The aim is to find the biaxial strain in the (001) plane at which MgO (rock salt) has a strain normal to the plane of 0.540 % to within 0.100 %, using PET-OMat-S in UPET 0.3.1. Calculations can only be run at the following settings: -1.6, -0.8, +0.8 and +1.6 %.

A first calculation at +0.8 % yields -0.532 %.
The value so far is too low. Since a crystal that is stretched in a plane usually gets thinner across it, the next run uses -1.6 %, which gives 1.151 %.
Drawing a straight line through the last two results suggests about -0.73 %. The nearest setting we can use is -0.8 %, giving 0.569 %.
This is close enough to 0.540 %, and the search ends after three runs.